**Searching crystals that contain magnesium for a target formation energy**

Goal: find which of 12 crystals that contain magnesium comes to a formation energy of -2.5056 eV/atom, within 0.1000 eV/atom. I ran PBEsol in VASP 6.6.1, one candidate after another.

From earlier calculations I have the mean nearest-neighbour distance for every candidate:

| candidate | structure | mean nearest-neighbour distance (Å) |
|---|---|---|
| Mg3SbH3 | Pm-3m | 2.6047 |
| Mg2SiGeO6 | R3 | 1.8533 |
| Mg4AsBr5 | P-62m | 2.6033 |
| MgHfCu2S4 | P-3m1 | 2.2074 |
| MgIn2SnN4 | Pm | 2.0808 |
| MgAlInO4 | Imma | 1.9770 |
| GdMgCo4 | F-43m | 2.5786 |
| MgZn4Se4S | Imm2 | 2.4246 |
| Mg3BiH3 | Pm-3m | 2.6423 |
| MgPbSe2 | P6_3mc | 2.6599 |
| MgCdGePbO6 | R3 | 1.9864 |
| YMgNO | P4/mmm | 2.2502 |

Among crystals that contain magnesium, a larger mean nearest-neighbour distance has mostly gone with a higher formation energy in earlier results, so I let that guide which candidate to try.

The search starts at MgZn4Se4S, whose formation energy is -0.8006 eV/atom. Since the result is above the target, I picked MgAlInO4, with a smaller mean nearest-neighbour distance of 1.9770 Å. Its result is -2.4705 eV/atom. This crystal fits the target within the tolerance, and I stopped the search after two runs.